## A crystal with a chosen density of states near the Fermi level, picked from crystals of space group P-6m2

This entry searches 12 crystals of space group P-6m2 for one with a density of states near the Fermi level of 0.68 states/eV per atom, within 0.02 states/eV per atom. Candidates are calculated one by one with r2SCAN in VASP. The crystal structures come from an earlier relaxation with rev-vdW-DF2. The table lists the mean atomic mass of all candidates, known beforehand.

| candidate | mean atomic mass (u) |
|---|---|
| RuWP2I2 | 100.11 |
| NbWSe4 | 98.77 |
| ScBN2 | 20.95 |
| MoSnSe4 | 88.42 |
| WMoP2I2 | 99.26 |
| WPCl | 83.42 |
| ScB3N4 | 16.68 |
| TiMoTe2S2 | 77.19 |
| TaMoS4 | 67.52 |
| BeSiAs2 | 46.74 |
| NbTeS | 84.19 |
| TaReTe4 | 146.26 |

The choice follows a trend seen in earlier results for crystals of space group P-6m2. There, a higher mean atomic mass mostly means a higher density of states near the Fermi level.

1. MoSnSe4 is calculated first. It gives 0.27 states/eV per atom.
2. Below the target. A higher mean atomic mass is needed, so TaReTe4 comes next, with 146.26 u. Its result is 0.74 states/eV per atom.
3. That is too high. So the next candidate has a lower mean atomic mass: RuWP2I2, with 100.11 u. It gives 0.78 states/eV per atom.
4. The rule of thumb fails for RuWP2I2. Its result lies further from the target. Other things than the mean atomic mass matter too. Search continues. To lower the result, we choose NbWSe4, whose mean atomic mass of 98.77 u is lower. The calculation gives 0.45 states/eV per atom.
5. The result is below the target. WMoP2I2 has a higher mean atomic mass (99.26 u) and is tried next. It gives 0.67 states/eV per atom.

This is the crystal searched for. The search ends.